Finding the pressure that gives ScPbPBr2 (P-6m2) the wanted band gap

Using the unnamed code with r2SCAN+rVV10, I searched for the pressure at which the band gap of ScPbPBr2 (P-6m2) comes to 1.32 eV, within 0.03 eV. The settings we could run are 0, 1.5, 3 and 4.5 GPa. Nothing in between was computed.

First run at 1.5 GPa: 1.17 eV. That's too low, and one run doesn't show which way to go, so the next is at 3 GPa. It gives 0.98 eV. A straight line through the last two runs reaches the target at about 0.3 GPa. The nearest available setting is 0 GPa, which gives 1.32 eV. That meets the target of 1.32 eV within the tolerance. The search is finished.